At what biaxial strain in the (0001) plane does the mean nearest-neighbour distance of Al2AsP (P3m1) reach 2.4049 Å, within 0.0010 Å? Calculations with PBEsol in VASP 6.6.1 answer the question. The calculations could be run only at 0, +1.2, +2.4 and +3.6 %.

A first run at 0 % returns 2.3950 Å. The value stands too low at this point. Because stretching a crystal usually moves its atoms apart, the right move is clear. The search goes to +2.4 %. There it finds 2.4161 Å. Following a straight line through the last two points leads to about +1.1 %. The nearest setting on offer is +1.2 %, and it yields 2.4055 Å. That is within the tolerance, so the search ends here.